# Pressure as a control on the density of Sr2ScS3F (I4mm)

We ask at which pressure the density of Sr2ScS3F (I4mm) reaches 3.348 g/cm³, within 0.020 g/cm³, and answer with SevenNet-0 calculations in SevenNet. Runs are available at 0, 1.5, 3 and 4.5 GPa and at no other setting.

We start at 0 GPa and obtain 3.234 g/cm³. It is known that pressure raises the density. As the present result is too low, the search continues with 1.5 GPa and finds 3.317 g/cm³.

The change points the right way but falls short. We go on to 4.5 GPa and obtain 3.465 g/cm³. Since the results at 1.5 GPa and 4.5 GPa bracket the target, the next run uses 3 GPa, which lies between them, and yields 3.394 g/cm³. No available setting meets the tolerance. The neighbouring settings 1.5 GPa and 3 GPa bracket the target of 3.348 g/cm³, yet both miss it. Of the two, 1.5 GPa comes closest at 3.317 g/cm³. Linear interpolation places the target at about 2.1 GPa.